We seek the pressure at which HfCd4SnO8 (P2/m) has a volume per atom of 12.70 Å³. A deviation of 0.03 Å³ is accepted. The volume per atom is calculated with PBE, using VASP 6.6.1. Runs are possible at 0, 2.5, 5 and 7.5 GPa, and at no other setting.

The first setting is 0 GPa. It gives 13.36 Å³.

So far the result is too high. It is known that pressure lowers the volume per atom. The search therefore moves to 5 GPa. The value there is 12.89 Å³.

The last two runs define a straight line. It meets the target at roughly 7.0 GPa. The closest setting available is 7.5 GPa, with a result of 12.68 Å³.

The target of 12.70 Å³ is thus met. The search required three runs.

For reference, the runs are listed below in the order in which they were made.

```
pressure (GPa)  volume per atom (Å³)
0                              13.36
5                              12.89
7.5                            12.68
```